Here is the search for a defect formation energy of 3.520 eV, within 0.060 eV, among 11 molybdenum vacancies. Each candidate was calculated in turn with SevenNet-l3i5+D3(BJ) in SevenNet. From calculations done before, the outward shift of the neighbours of each candidate is as follows:

| candidate | crystal structure | defect | mean outward shift of neighbours (Å) |
|---|---|---|---|
| WMoSe4 | P-6m2 | Mo vacancy, cell of 23 atoms | −0.064 |
| MoSe2 | P6_3/mmc | Mo vacancy, cell of 23 atoms | −0.060 |
| Mo2Se3S | P3m1 | Mo vacancy (next to 3 S and 3 Se), cell of 23 atoms | −0.046 |
| WMoSe2S2 | Pm | Mo vacancy (next to 2 S and 4 Se), cell of 23 atoms | −0.070 |
| WMoTeSe3 | P3m1 | Mo vacancy (next to 3 Se and 3 Te), cell of 35 atoms | −0.102 |
| Mo4Se7S | P3m1 | Mo vacancy (site 1 of 4), cell of 35 atoms | −0.084 |
| WMoTeS3 | P3m1 | Mo vacancy, cell of 23 atoms | −0.030 |
| W2Mo2Se7S | P3m1 | Mo vacancy (next to 3 S and 3 Se), cell of 35 atoms | −0.059 |
| WMo3S8 | Pmm2 | Mo vacancy (site 2 of 3), cell of 23 atoms | −0.052 |
| Mo2SeS3 | P3m1 | Mo vacancy (next to 6 S), cell of 23 atoms | −0.038 |
| Mo2TeSeS2 | P3m1 | Mo vacancy (next to 3 S and 3 Se), cell of 23 atoms | −0.029 |

The guide here was a trend from earlier results for molybdenum vacancies, in which a larger outward shift of the neighbours mostly comes with a higher defect formation energy.

The Mo vacancy in MoSe2 came first and gave 3.608 eV. To bring the value down, I chose the Mo vacancy in WMoSe4, with a smaller outward shift of the neighbours of −0.064 Å, and it gave 3.657 eV. With the Mo vacancy in WMoSe4, the value went the wrong way despite the rule of thumb. The outward shift of the neighbours evidently isn't the whole story. Since the result was too high, I moved to a crystal with a smaller outward shift of the neighbours, the Mo vacancy in WMoSe2S2 (−0.070 Å), and got 4.011 eV. That moved away from the target. So for the Mo vacancy in WMoSe2S2 the outward shift of the neighbours alone doesn't decide it. To bring the value down, I chose the Mo vacancy in Mo4Se7S, with a smaller outward shift of the neighbours of −0.084 Å, and it gave 3.558 eV. That puts it within the tolerance, so I stopped the search with this crystal.